Suppose we want the density of SrHfAl2O6 (P4/mmm) to be 6.82 g/cm³, give or take 0.01 g/cm³. What pressure is needed? Calculations with MACE-MPA-0, using MACE, will tell us. We are limited to a fixed set of settings here, namely 0, 1.5, 3 and 6 GPa, so no other values can be chosen.

A first run at 6 GPa returns 6.92 g/cm³.

With the value currently too high, we can use the fact that pressure raises the density. This points us to 1.5 GPa, which gives 6.77 g/cm³.

Using a linear estimate based on the last two runs, the target should lie at about 3.0 GPa. We try 3 GPa, the nearest available setting, which gives 6.82 g/cm³.

That is close enough to the target of 6.82 g/cm³, and we can stop.